The aim is to find, among 12 films with (110) faces, one with an ionisation energy of 5.15 eV to within 0.08 eV. Each candidate is calculated in turn with PBEsol in VASP. Earlier calculations give the band gap of each candidate:

| candidate | crystal structure | film | band gap (eV) |
|---|---|---|---|
| BeSiAs2(110) | I-42d | 7.5 Å | 0.4 |
| Ba3Pb2S5(110) | – | 11 Å, Pb at the surface | 0.6 |
| ScNiSb(110) | half-Heusler | 4.3 Å | 0.4 |
| Cd2SeS(110) | – | 9 Å, S at the surface | 1.4 |
| InSb(110) | zinc blende | 4.6 Å | 1.0 |
| PdPtS2(110) | Pmm2 | 9.0 Å | 0.2 |
| BN(110) | zinc blende | 19.1 Å | 2.4 |
| Zn2CdO3(110) | I4/mmm | 6.7 Å | 0.3 |
| Cs2NiF6(110) | Fm-3m | 6.2 Å | 1.7 |
| MgSe(110) | zinc blende | 8.4 Å | 2.8 |
| PbSe(110) | rock salt | 8.7 Å | 1.0 |
| ZrO2(110) | I4_1/amd | 5.6 Å | 3.9 |

Among films with (110) faces, a larger band gap has mostly gone with a higher ionisation energy in earlier results, and the search uses this as a guide.

The first result, for BN(110), is 6.73 eV. Since the value is above the target, we turn to Ba3Pb2S5(110), with a smaller band gap of 0.6 eV. It returns 5.23 eV. That meets the target of 5.15 eV within the tolerance. The search ends here, after two runs.